Search among films with (001) faces for a target ionisation energy

The ionisation energy of 15 films with (001) faces is calculated one candidate at a time, with PBEsol in VASP, until one reaches 5.718 eV within 0.100 eV. The table gives the mean nearest-neighbour distance of every candidate from earlier calculations.

```
candidate       crystal structure                    film  mean nearest-neighbour distance (Å)
LiScO2(001)              P4_12_12                   6.6 Å                               1.9027
MgO(001)                        –  8 Å, Mg at the surface                               2.0967
ZnO(001)                rock salt                  10.7 Å                               2.1242
ZrSnO4(001)              I4_1/amd                   3.4 Å                               1.8212
InAs(001)                    Pa-3                  11.1 Å                               2.6006
TiO2(001)                  rutile                   7.4 Å                               1.8659
Ba2ZnO3(001)                 C2/c                  12.4 Å                               2.1570
BaLa2ZrO6(001)             P2_1/c                   9.0 Å                               2.1306
BeO(001)                 P4_2/mnm                   4.0 Å                               1.5771
NaSbO2(001)                  C2/c                   8.7 Å                               2.0567
RhSbS(001)                  P2_13                  12.0 Å                               2.4001
Zn3Cd2F10(001)                  –  8 Å, Cd at the surface                               2.0134
SiGeO4(001)                  P2_1                  14.1 Å                               1.6465
SiO2(001)                P4_12_12                   8.8 Å                               1.5921
MgNb2O5(001)                 Cmcm                   4.9 Å                               1.8823
```

Within films with (001) faces, earlier results show mean nearest-neighbour distance and ionisation energy mostly moving in opposite directions, a larger mean nearest-neighbour distance with a lower ionisation energy. This guides the search.

Starting with MgNb2O5(001) gives an ionisation energy of 5.122 eV.

The result lies below the target, so ZrSnO4(001) is tried next, as its mean nearest-neighbour distance is smaller (1.8212 Å). It gives 6.353 eV.

The value lies above the target, so TiO2(001) is chosen for its larger mean nearest-neighbour distance, 1.8659 Å. It yields 5.698 eV.

The result is within the tolerance. This crystal is the one sought, found after three runs.